**Selection among crystals that contain sulfur of a crystal with a prescribed band gap**

It is asked which of 13 crystals that contain sulfur has a band gap of 0.32 eV, within 0.06 eV. The band gap is calculated with LDA in VASP for one candidate at a time. The geometries had been obtained in advance by relaxation with r2SCAN.

The table below lists the known mean atomic mass of each candidate.

| candidate | mean atomic mass (u) |
|---|---|
| TiVS4 (I4_1md) | 37.84 |
| Hg5TeSe3S (Imm2) | 139.95 |
| BeHg2S3 (Imm2) | 84.40 |
| Zn8SO7 (P3m1) | 41.69 |
| ZnIn2S4 (I-4) | 60.47 |
| Cd4SnTe2S3 (I4mm) | 91.97 |
| Cd4TeSe2S (P3m1) | 95.91 |
| Ga2CdS4 (Ama2) | 54.30 |
| SnSeS (Imma) | 76.58 |
| Ge4TeSe2S5 (Cm) | 61.36 |
| TiWS4 (Imma) | 59.99 |
| Ge2Sb2S5 (Cm) | 61.01 |
| MgSO4 (Cmcm) | 20.06 |

For crystals that contain sulfur, a higher mean atomic mass has mostly been found to go with a smaller band gap in earlier results, and the choice of the next candidate is guided accordingly.

1. The first candidate is Cd4SnTe2S3, for which a band gap of 0.00 eV is obtained.
2. Since the value falls short of the target, a candidate with a lower mean atomic mass is chosen, namely SnSeS (76.58 u). The calculation yields 0.30 eV.

This crystal meets the target of 0.32 eV within the tolerance and is thus the one that was sought. The search required two runs.